## Selecting from films that contain sodium by ionisation energy

Calculations with r2SCAN in VASP, done for one candidate at a time, are used to find which of 12 films that contain sodium has an ionisation energy of 2.912 eV, within 0.100 eV. The crystal structures were relaxed with PBEsol before these calculations.

For each candidate, earlier calculations provide the band gap:

| candidate | crystal structure | film | band gap (eV) |
|---|---|---|---|
| NaF(110) | rock salt | 16.4 Å | 5.82 |
| NaCo2AgO4(010) | C2/m | 5.7 Å | 0.69 |
| Na3PTeS3(001) | – | 14 Å, Te at the surface | 2.00 |
| NaLiAl2O4(010) | C2/m | 7.1 Å | 3.79 |
| Na2S(001) | Pnma | 16.6 Å | 2.49 |
| NaBiS2(11-20) | R-3m | 4.0 Å | 2.66 |
| Na3Sb(0001) | P6_3/mmc | 9.5 Å | 1.07 |
| NaAgCl2(110) | P4/mmm | 11.0 Å | 2.04 |
| NaHO(010) | P2_1/m | 6.7 Å | 3.23 |
| NaLiCl2(110) | P4/mmm | 8.1 Å | 6.18 |
| NaPN2(110) | I-42d | 8.8 Å | 3.37 |
| Na3P(0001) | P6_3/mmc | 17.5 Å | 0.92 |

Among films that contain sodium, a larger band gap has mostly gone with a higher ionisation energy in earlier results, and the search uses this as a guide.

Starting with NaHO(010), the calculation gives 4.320 eV. With the value above the target, Na3Sb(0001) is tried next for its smaller band gap of 1.07 eV. The result is 2.911 eV. That is close enough to 2.912 eV, so the search stops after two runs.